The question here is at which biaxial strain in the (100) plane the maximum zone-centre phonon frequency without LO shift of TiSi (Cmmm) reaches 369 cm⁻¹, within 1 cm⁻¹. We'll answer it with PBEsol calculations in VASP. We can only run it at -0.5, 0, +0.5 and +1 %, so those are the settings to pick from.

At 0 %, the result is 365 cm⁻¹. We're under the target. To see which way things go, we try +0.5 %, and that gives 360 cm⁻¹. From a straight line through the last two runs, the target should be around −0.40 %. We run at −0.5 %, the nearest available setting, and get 370 cm⁻¹. That lands inside the tolerance around the target of 369 cm⁻¹, so we stop.

The table below lists every run described so far, in the order it was made.

| strain (%) | max. phonon at Γ, no LO shift (cm⁻¹) |
|---|---|
| 0 | 365 |
| 0.5 | 360 |
| −0.5 | 370 |